Here it is shown how the biaxial strain in the (110) plane can be found at which the band gap of SiC (zinc blende) equals 1.53 eV to within 0.01 eV. Each run is a calculation with PBE+D3(BJ) in CP2K 2026.2. Calculations can be run only at the following settings: 0, +0.75, +1.5 and +2.25 %.

First, the calculation is run at +1.5 %, giving 1.48 eV. Here the result lies too low. To find out which way to go, a second run is needed, and it is made at +2.25 %. A value of 1.43 eV is obtained. A linear estimate from the last two runs puts the target at about +0.75 %. Since the nearest setting that can be used is +0.75 %, the next run is made there. It gives 1.53 eV. This is within the tolerance, so the search is complete.

A complete list of the runs, in the order in which they were made, is given below.

```
strain (%)	band gap (eV)
1.5	1.48
2.25	1.43
0.75	1.53
```